I want to know at what biaxial strain in the (001) plane the strain normal to the plane of Ge (diamond) comes to 0.67 %, within 0.20 %, and I determine this from PBEsol calculations run in VASP 6.6.1. For this check, calculations are possible at -2, -1, +1 and +2 % only, and I cannot add intermediate settings.

A first calculation at −2 % yields 1.50 %. The value so far is too high. Since a crystal that is stretched in a plane usually gets thinner across it, I moved to +1 %, which gave −0.78 %.

A straight line through the last two runs reaches the target at about −0.9 %. The nearest available setting is −1 %, which gives 0.76 %. That meets the target within tolerance. I ended the search after three runs.